Question: which of the 11 films with (10-10) faces that contain nitrogen reaches an electron affinity of 2.892 eV, within 0.100 eV? It is answered by calculating one candidate at a time with HSE06 in VASP 6.6.1. The crystal structures were relaxed beforehand with another method, PBEsol.

Given data: the band gap of every candidate, taken from earlier calculations.

| candidate | crystal structure | film | band gap (eV) |
|---|---|---|---|
| ScAlN2(10-10) | R-3m | 4.4 Å | 1.1 |
| AlN(10-10) | wurtzite | 10.8 Å | 3.9 |
| InN(10-10) | wurtzite | 9.2 Å | 1.0 |
| Sc5AlN6(10-10) | P31m | 5.4 Å | 1.8 |
| Al5GaN6(10-10) | – | 9 Å, Al at the surface | 4.1 |
| Sn3N4(10-10) | P6_3/m | 7.6 Å | 0.4 |
| BN(10-10) | wurtzite | 11.0 Å | 5.2 |
| Al4As3N(10-10) | – | 14 Å, N at the surface | 1.6 |
| Al3GaIn2N6(10-10) | – | 9 Å, In at the surface | 2.2 |
| GaInN2(10-10) | R-3m | 5.4 Å | 0.3 |
| Sc2Al3GaN6(10-10) | – | 9 Å, Sc at the surface | 2.9 |

For films with (10-10) faces that contain nitrogen, earlier results suggest that a larger band gap mostly comes with a smaller electron affinity. The candidates are picked with this in mind.

Starting with Al5GaN6(10-10), the result is 2.587 eV. Since the value is too low, the search moves to a smaller band gap. The choice is AlN(10-10) (3.9 eV), which gives 2.641 eV. Too low. Next is Sc2Al3GaN6(10-10), chosen for its smaller band gap of 2.9 eV, and it gives 1.556 eV. Contrary to expectation, the value for Sc2Al3GaN6(10-10) lies further from the target. Clearly more than band gap matters, so the search goes on. Since the value is too low, the search moves to a smaller band gap. The choice is ScAlN2(10-10) (1.1 eV), which gives 2.856 eV. Since this result meets the target within the tolerance, this crystal is the answer.